This search looks through 14 crystals of space group P-3m1 for a mean nearest-neighbour distance of 2.5161 Å, within 0.0300 Å. I ran MACE-MPA-0 calculations in MACE for one candidate after another.

The candidates and their known mean atomic mass are as follows.

```
candidate     mean atomic mass (u)
ZrTi2Pb3S9                      73
Na3TaNb2O9                      39
FeNi4Pd                         66
ZrTa2Ge3                       112
Ba3ZrNb2O9                      56
AlAuTe2                        120
Lu2SO2                          83
Ba2SrCaNb2O9                    49
Zr2TiSe6                        78
RbNa2                           44
Nb4CS2N                         58
Hf2SnO6                         64
HfNb2O6                         51
ZrCr2MoN4                       43
```

To choose among the candidates, I rely on earlier results for crystals of space group P-3m1, which show that those with a higher mean atomic mass mostly have a larger mean nearest-neighbour distance. Starting candidate: ZrCr2MoN4, result 2.1109 Å. Since the value falls short of the target, I took FeNi4Pd, whose mean atomic mass is higher at 66 u. The result was 2.5290 Å. That matches the target of 2.5161 Å within the tolerance, so this is the crystal I was after.